The task is to find, among 12 crystals of space group P3m1, one whose density is 5.60 g/cm³, within 0.09 g/cm³. I calculate candidates one by one with LDA in CP2K.

The mean atomic mass is known for all candidates, as listed below.

| candidate | mean atomic mass (u) |
|---|---|
| InAlN2 | 42.45 |
| Al8Sb3As4N | 55.93 |
| Ga2B3SbAs6 | 61.93 |
| Ge2SnTe2Se | 99.69 |
| ScGaGe2Te5 | 99.77 |
| MgCdSeS | 61.94 |
| AlSb2AsTe5 | 109.27 |
| AlBiS3 | 66.43 |
| Ga3BiSbP | 95.15 |
| GaGeSb3Te7 | 116.74 |
| Cd6Te2Se3S | 99.89 |
| In6As5P | 91.21 |

For crystals of space group P3m1, earlier results show the mean atomic mass and the density mostly rising together. I use this to pick the next candidate.

1. ScGaGe2Te5 goes first, at 6.24 g/cm³.
2. Too high, so I move to a lower mean atomic mass. In6As5P has 91.21 u and comes out at 5.57 g/cm³.

It falls within the tolerance, so this crystal is the one, found after two runs.